We calculate the density of 14 crystals that contain tungsten one after another, with SevenNet-l3i5+D3(BJ) in SevenNet 0.13.0, until one lands within 0.10 g/cm³ of 7.13 g/cm³.

The mean atomic mass of each candidate, known beforehand, appears below.

```
candidate  structure  mean atomic mass (u)
WSeS              Cm                  98.3
W3MoSe5S3       P3m1                  94.9
WN2            P-6m2                  70.6
WMoSe2S2          Cm                  83.6
W2SeS3          P3m1                  90.5
WMoS4          P-6m2                  68.0
W4SeS7          P3m1                  86.6
WMo2Se3S3         Cm                  78.8
WMo2S6            Cm                  63.1
WS2         P6_3/mmc                  82.7
WSe2             R3m                 113.9
WMoSe4            Cc                  99.3
WS2              R3m                  82.7
W4Se7S            Cm                 110.0
```

The choice follows a trend seen in earlier results for crystals that contain tungsten. Those with a higher mean atomic mass mostly have a higher density. The search begins with WS2 (R3m), whose density is 7.93 g/cm³. That is too high, so the next candidate has a lower mean atomic mass: WMo2Se3S3, at 78.8 u. It gives 7.18 g/cm³. This is the crystal sought. The search takes two runs in all.